The aim is to find, among 11 crystals that contain oxygen, one with a density of states near the Fermi level of 0.411 states/eV per atom, within 0.010 states/eV per atom. Candidates are calculated one by one with RPBE in SIESTA 5.4.2. The structures used here are PBE relaxations. Each candidate's mean atomic mass, known beforehand, is given below.

```
candidate,structure,mean atomic mass (u)
CaCo2CO,Fmmm,37.2
BaSrTa2O6,P4/mmm,68.3
La2AlRuO6,C2/m,50.2
SrRuO3,I4/mcm,47.3
Sc2FeCoO6,R3,30.1
SrCo2CO,Fmmm,46.7
TaO2,rutile,71.0
La2AlFeO6,P4/mmm,45.7
Al2In2S3O3,R3,42.8
MnCrO3,R-3,31.0
FeNiSi2O6,R-3,26.7
```

Earlier results for crystals that contain oxygen show that those with a higher mean atomic mass mostly have a lower density of states near the Fermi level. This guides the choice of candidate.

1. Sc2FeCoO6 comes first. Its density of states near the Fermi level is 0.438 states/eV per atom.
2. Above the target. MnCrO3 has a higher mean atomic mass, 31.0 u, and gives 0.555 states/eV per atom.
3. The result for MnCrO3 moved away from the target, against the rule of thumb. So the mean atomic mass is not all that counts. The search continues. Since the value is too high, SrRuO3 is tried next for its higher mean atomic mass of 47.3 u. It gives 0.415 states/eV per atom.

That matches 0.411 states/eV per atom within the tolerance. The search stops after three runs.